# Selecting from crystals of space group Cm that contain phosphorus by formation energy

Using PBE in Quantum ESPRESSO 7.5, the formation energy is calculated candidate by candidate until one of the 10 crystals of space group Cm that contain phosphorus comes within 0.0070 eV/atom of -0.2608 eV/atom. Known values of mean atomic mass for all candidates are listed here.

```
candidate     mean atomic mass (u)
AlGa2InP4                       51
Ga7Sb3P4                        70
GaIn2AsP2                       73
AlGaIn4AsP5                     65
Ga4SbAsP2                       67
Al2Ga3Sb3AsP                    73
AlGa3As2P2                      56
GaIn5As4P2                      84
Al4AsP3                         34
Ga2In4As3P3                     76
```

The choice of candidates follows a pattern seen in earlier results for crystals of space group Cm that contain phosphorus: a higher mean atomic mass mostly comes with a higher formation energy. The search begins with Ga4SbAsP2, which gives -0.2892 eV/atom. The result falls short of the target. Moving to a higher mean atomic mass, the next candidate is Ga7Sb3P4 (70 u), which gives -0.2579 eV/atom. With this result, the search has found its crystal.